Using PBE in VASP, we will calculate the mean nearest-neighbour distance of 17 crystals that contain vanadium one by one until we find one at 2.5026 Å, allowing a deviation of 0.0300 Å.

To guide the choice, the table below gives the known mean atomic mass for every candidate.

<table>
<tr><th>candidate</th><th>mean atomic mass (u)</th></tr>
<tr><td>VIr6Re (P-6m2)</td><td>174</td></tr>
<tr><td>BaSrVSbO6 (Pm)</td><td>49</td></tr>
<tr><td>VMoSi4 (Cmmm)</td><td>43</td></tr>
<tr><td>Nb2VCN2 (P-3m1)</td><td>46</td></tr>
<tr><td>LaTaVO6 (P312)</td><td>52</td></tr>
<tr><td>Zr3VN4 (Pm-3m)</td><td>48</td></tr>
<tr><td>TaVMoSi6 (P2)</td><td>55</td></tr>
<tr><td>ZrV (Cmmm)</td><td>71</td></tr>
<tr><td>Na2VZnO4 (P-6m2)</td><td>28</td></tr>
<tr><td>ZrNb2V3N6 (P3m1)</td><td>43</td></tr>
<tr><td>TiVGe2 (Cmmm)</td><td>61</td></tr>
<tr><td>Ca3VBiO7 (I4mm)</td><td>41</td></tr>
<tr><td>V2ZnP4O14 (P-1)</td><td>25</td></tr>
<tr><td>NbVN2 (Pmma)</td><td>43</td></tr>
<tr><td>VMn (CsCl type)</td><td>53</td></tr>
<tr><td>TaV2N3 (P-6m2)</td><td>54</td></tr>
<tr><td>TiV2WS8 (C2/m)</td><td>49</td></tr>
</table>

Among crystals that contain vanadium, those with a higher mean atomic mass have mostly shown a larger mean nearest-neighbour distance in earlier results. That rule guides the choice here.

We begin with BaSrVSbO6. Its calculated mean nearest-neighbour distance is 2.0096 Å. That falls short, so the next candidate is ZrV, with a higher mean atomic mass of 71 u. Its result is 2.7896 Å. Next, we draw a straight line through the last two results. It meets the target near a mean atomic mass of 63 u, so we take TiVGe2, the closest remaining candidate at 61 u, and get 2.5676 Å. Using a straight line through the two latest results, the estimate is a mean atomic mass of about 58 u. Of the candidates left, TaVMoSi6 (55 u) is closest, and its result is 2.5193 Å. Here we have found the crystal we wanted, after four runs.